Problem: find the biaxial strain in the (001) plane for which the mean nearest-neighbour distance of AlNi (CsCl type) equals 2.4839 Å within a tolerance of 0.0010 Å. Calculations use PBEsol in CP2K 2026.2. Consider only -1.5, -0.75, 0, +0.75 and +1.5 %, since runs at any other setting are not possible here.

Start with +0.75 %. The result is 2.4902 Å. The current result is too high. It is known that stretching a crystal usually moves its atoms apart. The search therefore moves to 0 %, which gives 2.4844 Å. The value is accepted. In total, two runs were made.